To find which of 10 crystals of three elements reaches a mean nearest-neighbour distance of 3.04 Å within 0.05 Å, the candidates are calculated one by one with rev-vdW-DF2 in VASP 6.6.1.

Already known for all candidates, the mean atomic mass is collected in the table below.

| candidate | structure | mean atomic mass (u) |
|---|---|---|
| NiRuSn8 | I-4c2 | 111 |
| Bi4Sb2Se3 | P-3m1 | 146 |
| Pb3P2O8 | R-3m | 62 |
| In2PBr | P-6m2 | 85 |
| Si3GeO8 | P2/m | 24 |
| InSb3Te6 | Cm | 125 |
| Ca3SnCl8 | P3m1 | 44 |
| MgCu2O3 | P4mm | 33 |
| SnPTe3 | C2/m | 106 |
| V2SbTe2 | P6_3/mmc | 96 |

For crystals of three elements, earlier results indicate that a higher mean atomic mass usually comes with a larger mean nearest-neighbour distance. The search uses this as a guide.

The first candidate is Pb3P2O8, with a mean nearest-neighbour distance of 1.76 Å.

Since the value is too low, a crystal with a higher mean atomic mass is chosen next. This is Bi4Sb2Se3, with 146 u, and it gives 3.00 Å.

Since the result is close enough to the target of 3.04 Å, this is the crystal sought, found after two runs.